**A search among crystals that contain magnesium for a prescribed density**

Among 11 crystals that contain magnesium, a crystal is sought whose density equals 4.33 g/cm³ to within 0.10 g/cm³. Candidates are calculated one after the other with rVV10 in the unnamed code. For all candidates, the mean atomic mass is available beforehand. The values are as follows.

```
candidate,structure,mean atomic mass (u)
MgGeSe2,P4mm,63.72
MgCd3Sn2O6,P4mm,57.91
MgI2,CdI2 type,92.70
MgAu,CsCl type,110.64
MgCdS2,P-6m2,50.21
MgH2O2,P-3m1,11.66
MgCd3Sn2S6,P4mm,65.94
MgSiGe2O5,P3m1,30.85
Mg2AsPSe6,R3,62.83
MgCd3Sn2Se6,P4mm,89.40
MgZn2Sn3O6,P3m1,50.60
```

Earlier results for crystals that contain magnesium show that those with a higher mean atomic mass mostly have a higher density. This guides the choice of candidates.

The first candidate is MgH2O2, whose density comes out as 2.37 g/cm³. The result lies below the target. Moving to a higher mean atomic mass, the next candidate is MgSiGe2O5, at 30.85 u, and it gives 3.80 g/cm³. Since the value is too low, a candidate with a higher mean atomic mass follows, namely MgCdS2 with 50.21 u. The calculation gives 3.09 g/cm³. The result for MgCdS2 moved away from the target, contrary to the rule of thumb, so the mean atomic mass is evidently not the only factor. The search continues. As the value falls short of the target, the next candidate is chosen with a higher mean atomic mass. This is MgGeSe2 (63.72 u), which yields 4.03 g/cm³. A straight line through the last two results puts the target at a mean atomic mass of about 68.03 u. Of the remaining candidates, MgCd3Sn2S6 comes nearest (65.94 u), and it gives 4.26 g/cm³. Having reached the target after five runs, the search ends with this crystal.